This search covers 16 crystals that contain indium, and the aim is a formation energy of −0.333 eV/atom within 0.040 eV/atom. Candidates are calculated one by one with PBEsol in VASP. Listed below is the mean nearest-neighbour distance of every candidate, as obtained in earlier calculations.

| candidate | structure | mean nearest-neighbour distance (Å) |
|---|---|---|
| Ga3In2N5 | R3m | 1.991 |
| Na2AlIn | F-43m | 3.075 |
| InCo2Ni | I4/mmm | 2.593 |
| Sr3Zr3In2C2 | P-4m2 | 2.568 |
| AlIn4SbAs2P2 | C2 | 2.514 |
| AlIn2Sb2P | Cm | 2.535 |
| AlGa3InAs3P2 | Cm | 2.409 |
| InCdPS | R3m | 2.523 |
| RbInPdO3 | Imm2 | 2.092 |
| Sc3In4BN8 | P3m1 | 2.011 |
| ZnInPS | R3m | 2.390 |
| InAg2Sn | P4/mmm | 3.049 |
| InNi3Cu3Bi | Pm | 2.551 |
| InCoCu | P6_3/mmc | 2.526 |
| CrIn2F4 | I4/mmm | 2.230 |
| In4Sb3As | Amm2 | 2.735 |

Guiding the choice is a trend seen in earlier results for crystals that contain indium, where a larger mean nearest-neighbour distance mostly goes with a higher formation energy.

Starting with Sc3In4BN8, the calculation gives −0.585 eV/atom.

With the result too low, RbInPdO3 is chosen for its larger mean nearest-neighbour distance of 2.092 Å. It yields −0.894 eV/atom.

Moving away from the target, the result for RbInPdO3 goes against the rule of thumb, and the mean nearest-neighbour distance is evidently not all that counts. The search goes on. With the result too low, AlGa3InAs3P2 is chosen for its larger mean nearest-neighbour distance of 2.409 Å. It yields −0.334 eV/atom.

This crystal is the one the search was looking for, found after three runs.